The search covers 12 crystals that contain mercury, of which one with a mean nearest-neighbour distance of 2.694 Å, to within 0.020 Å, is required. Each candidate is calculated individually with PBEsol in SIESTA 5.4.2.

The mean atomic mass of each candidate, already known, is listed in the following table.

| candidate | mean atomic mass (u) |
|---|---|
| CdHg3TeS3 (P3m1) | 117 |
| MgHgTeSe (R3m) | 108 |
| HgSe (rock salt) | 140 |
| MgHg3O4 (P-4m2) | 86 |
| HgCdTe2 (P3m1) | 142 |
| GaAgHg2Te4 (I-4) | 136 |
| HgS (rock salt) | 116 |
| Hg2SeS (P-4m2) | 128 |
| Zn3Cd6HgTe8Se2 (C2) | 112 |
| AgHg (CsCl type) | 154 |
| HgO (rock salt) | 108 |
| Sr2HgN2 (I4/mmm) | 81 |

Earlier results for crystals that contain mercury show that those with a higher mean atomic mass mostly have a larger mean nearest-neighbour distance, and this guides the choice of candidates. The first calculation, for CdHg3TeS3, gives a mean nearest-neighbour distance of 2.578 Å. Being too low, this value points to a crystal with a higher mean atomic mass. Hg2SeS, with 128 u, is calculated next and gives 2.588 Å. Since the value falls short of the target, the next candidate should have a higher mean atomic mass. The choice falls on HgSe (140 u), which gives 2.836 Å. On a linear estimate, the target should be met at a mean atomic mass near 133 u. GaAgHg2Te4, with a mean atomic mass of 136 u, is the nearest of the remaining crystals and gives 2.699 Å. The result matches the target of 2.694 Å, so this crystal is the one sought.